## Search over biaxial strain in the (001) plane for a target mean nearest-neighbour distance of TiNb3O8 (Immm)

The aim is a mean nearest-neighbour distance of 1.9792 Å for TiNb3O8 (Immm), within 0.0020 Å, and the biaxial strain in the (001) plane needed for it is determined by calculation (r2SCAN, VASP). Calculations can be carried out only at the following settings: -3, -2, -1 and 0 %.

A first run was made at -1 %, giving 1.9663 Å. Because stretching a crystal usually moves its atoms apart, a value that is too low indicates on which side the next setting should lie. The run is therefore made with 0 %. It gives 1.9780 Å. This agrees with the target of 1.9792 Å within the tolerance. The search is therefore completed, after two runs.